### Density of YCr5Fe7 (Imm2) as a function of biaxial strain in the (001) plane

For YCr5Fe7 (Imm2), the density should be 7.71 g/cm³, within 0.02 g/cm³. Which biaxial strain in the (001) plane gives this? PET-OMat-S calculations in UPET are used to find out. The available settings are -2, -1, 0, +1 and +2 %, and no others.

The calculation at 0 % comes first. It gives 7.60 g/cm³. At this point the value is too low. The next setting follows from a known fact: stretching a crystal usually lowers its density. So we take -1 %. This gives 7.71 g/cm³. The value lies within the tolerance, so we stop.